# Finding the biaxial strain in the (001) plane that gives Co3Ni3Pt2 (P-4m2) the right in-plane stress

This search looks for the biaxial strain in the (001) plane that brings the in-plane stress of Co3Ni3Pt2 (P-4m2) to -1.22 GPa, to within 0.30 GPa, using EAM in LAMMPS. Runs are available at -1.6, -0.8, +0.8 and +1.6 % and at no other settings.

To begin with, a run at +1.6 % gives 2.19 GPa. So far the result is too high. Physics offers a guide here: more stretching needs more tensile stress. Following that hint, the next run uses -0.8 % and yields -1.36 GPa. This is within the tolerance of the target value, so no further runs are needed.